## Films with (100) faces: finding a crystal by its work function

The question: which of 12 films with (100) faces has a work function of 3.703 eV, within 0.040 eV? The work function is calculated with PBE in GPAW 26.7.0, for one candidate at a time.

Below is the mean nearest-neighbour distance for each candidate. These values come from earlier calculations.

| candidate | crystal structure | film | mean nearest-neighbour distance (Å) |
|---|---|---|---|
| FeCoB2(100) | Pmn2_1 | 4.5 Å | 1.9438 |
| CoPtSiGe(100) | P2_1 | 14.4 Å | 2.3784 |
| LuZrSb(100) | I4/mmm | 4.3 Å | 3.0307 |
| VReSi4(100) | C2/m | 7.7 Å | 2.5259 |
| Al6InCd2(100) | – | 9 Å, In at the surface | 2.8148 |
| TaVP2(100) | Imm2 | 8.1 Å | 2.3891 |
| TiSiGe(100) | Fdd2 | 4.9 Å | 2.3777 |
| Nb2As3P(100) | C2/m | 4.6 Å | 2.6034 |
| RhGe(100) | Pnma | 11.4 Å | 2.4725 |
| V2Ga5(100) | P4/mbm | 13.5 Å | 2.6200 |
| FeCoN(100) | Pmn2_1 | 5.6 Å | 1.8408 |
| Al2Ru(100) | I4/mmm | 6.3 Å | 2.5510 |

We use a rule from earlier results for films with (100) faces. A larger mean nearest-neighbour distance usually comes with a smaller work function. This guides the choice.

1. First up is CoPtSiGe(100), with a result of 4.656 eV.
2. That is too high. So we pick a crystal with a larger mean nearest-neighbour distance: Al6InCd2(100), whose mean nearest-neighbour distance is 2.8148 Å. It gives 3.824 eV.
3. Too high. The next candidate should have a larger mean nearest-neighbour distance. We take LuZrSb(100) (3.0307 Å), which gives 3.679 eV.

That is the crystal we wanted. It took three runs.